Which of these 8 crystals that contain yttrium reaches an effective electron mass of 0.56 mₑ, to within 0.01 mₑ? To find out, we run PBE calculations in Quantum ESPRESSO 7.5, one crystal after another. Each candidate's band gap is known from previous calculations and is listed below.

| candidate | band gap (eV) |
|---|---|
| CsYWMoO8 (P3m1) | 4.17 |
| YSc6InN8 (C2/m) | 0.44 |
| YInN2 (I4_1/amd) | 1.13 |
| YGaN2 (R-3m) | 1.60 |
| LaYGa2O6 (P4/mmm) | 3.03 |
| CsYHf2O6 (P4/mmm) | 3.01 |
| YSc2AlIn2N6 (Cm) | 1.67 |
| Y2Sc2Al3N7 (R-3m) | 0.38 |

For crystals that contain yttrium, earlier calculations suggest that band gap and effective electron mass tend to rise together. The choice of the next candidate follows this trend. To begin, we calculate YGaN2 and obtain 0.42 mₑ. That is too low, so we move to a crystal with a larger band gap: YSc2AlIn2N6, at 1.67 eV. It gives 0.31 mₑ. With YSc2AlIn2N6, the result moved away from the target. The band gap is a useful guide here, but not a complete one. Since we fell short, the next choice is CsYHf2O6, with a larger band gap of 3.01 eV. Its result is 0.54 mₑ. A linear estimate from the last two results points to a band gap of roughly 3.13 eV. We take LaYGa2O6, at 3.03 eV the nearest one left, and obtain 0.56 mₑ. This crystal meets the target within the tolerance. The search took four runs in total.